The study searches 11 crystals that contain tellurium for one with a transverse speed of sound of 1.597 km/s, within 0.050 km/s. We compute the transverse speed of sound for one candidate after another, using PET-OMat-S in UPET.

The following table lists the mean atomic mass, known beforehand for every candidate.

| candidate | mean atomic mass (u) |
|---|---|
| MoTe2O9 (Cmmm) | 41 |
| Cu2B2Te3S (C2) | 70 |
| CoCu2SiTe4 (I-42m) | 91 |
| Mg2AlCuTe4 (I-42m) | 81 |
| MgTe (zinc blende) | 76 |
| Zn4HgTe5 (I-4) | 110 |
| MgPbTeSe (R3m) | 110 |
| Mg2TeSe (P-6m2) | 64 |
| Zn5Te4Se (R3m) | 92 |
| CdHgTeSe (I-4m2) | 130 |
| MgZn2Hg2Te5 (I-4m2) | 119 |

The choice follows a trend in earlier results for crystals that contain tellurium: a higher mean atomic mass usually comes with a lower transverse speed of sound. Our first calculation, on CdHgTeSe, returns 1.460 km/s. The result falls short of the target. We therefore pick MgZn2Hg2Te5, whose mean atomic mass is lower at 119 u, and obtain 1.623 km/s. This crystal meets 1.597 km/s, and the search concludes.